Calculations with r2SCAN in VASP 6.6.1 are used to find a suitable share of S replaced by Te for PbS (rock salt). The target is a lattice parameter a of 5.981 Å. The tolerance is 0.030 Å. Calculations are restricted to the settings 0, 25, 50, 75 and 100 %.

The starting setting is 75 %. The calculated value there is 6.422 Å. The value is too high. One run is not enough to know which way to go. A second run at 25 % provides this. It gives 6.145 Å. The last step fell short. The search continues past it, at 0 %. The calculation gives 5.974 Å. This meets the tolerance. The workflow ends the search.